### Looking through crystals that contain nitrogen for the right shear modulus

Among 8 crystals that contain nitrogen, we are looking for a shear modulus of 162 GPa, within 4 GPa, calculating one candidate after another with LDA in GPAW. For each candidate, the formation energy is known from calculations done before. The values are:

| candidate | formation energy (eV/atom) |
|---|---|
| Zr4PN3 (Pm-3m) | -1.680 |
| GaN (zinc blende) | -0.708 |
| InBPN (P3m1) | -0.293 |
| BN (P6_3/mmc) | -1.506 |
| Au4BrN (P-43m) | 0.580 |
| HfN (rock salt) | -2.147 |
| ScGaN2 (R-3m) | -1.309 |
| InN (wurtzite) | -0.183 |

Earlier results for crystals that contain nitrogen show that those with a higher formation energy mostly have a lower shear modulus. We use this to guide the choice.

The search opens with BN. Its shear modulus is 96 GPa. That is too low, so we moved to a crystal with a lower formation energy: HfN, at -2.147 eV/atom. It gives 178 GPa. That is too high, so we moved to a crystal with a higher formation energy: Zr4PN3, at -1.680 eV/atom. It gives 139 GPa. We are stopping the search at this point. Based on what we have computed and on the rule we followed, the wanted formation energy lies somewhere between -2.147 eV/atom and -1.680 eV/atom. None of the candidates still untried sits in that interval. For the record, HfN's value of 178 GPa was the closest we got.